Among 12 crystals of space group I-4m2, we look for one with a transverse speed of sound of 1.26 km/s, within 0.10 km/s. We calculate candidates one by one with PBE in the unnamed code.

We already know the mean atomic mass of every candidate, as the table shows.

```
candidate   mean atomic mass (u)
In3AsN2                    74.57
Al3As2P                    43.63
AlGa4As5                   68.05
Si4SnC5                    29.11
In3As2P                    87.55
KGaF4                      30.80
ZnCd2Se2S                  80.03
LuNbSiGeO8                 41.38
Si4Ge5Sn                   59.42
Ga3As2P                    65.00
GaIn4Bi5                  157.39
Hg3TeS2                   132.25
```

Among crystals of space group I-4m2, a higher mean atomic mass mostly goes with a lower transverse speed of sound, according to earlier results. This guides our next pick. For KGaF4, our first candidate, the transverse speed of sound is 1.59 km/s. Since the value lies above the target, we move to a higher mean atomic mass and take Al3As2P, at 43.63 u. It yields 3.63 km/s. Against the rule of thumb, Al3As2P leaves us further from the target, which shows the limits of the mean atomic mass as a guide. We need a lower value, so we choose Hg3TeS2, with a higher mean atomic mass of 132.25 u. Its result is 1.32 km/s. This crystal meets the requirement, and we end the search.